## Choosing the pressure for a target density in Ba2LaRuO6 (R-3)

The task is to find the pressure at which the density of Ba2LaRuO6 (R-3) reaches 6.61 g/cm³, within 0.01 g/cm³. We answer this with r2SCAN calculations in VASP. You can pick from 0, 1.5, 3 and 4.5 GPa, and no other settings are possible for the runs.

The first run, at 4.5 GPa, gives 6.68 g/cm³. A value that is too high has to be corrected, and because pressure raises the density, the correction means going to 1.5 GPa. That run gives 6.54 g/cm³.

The linear estimate from the last two runs is about 3.0 GPa. At 3 GPa, the nearest available setting, we get 6.61 g/cm³. That is close enough to 6.61 g/cm³, and the search ends after three runs.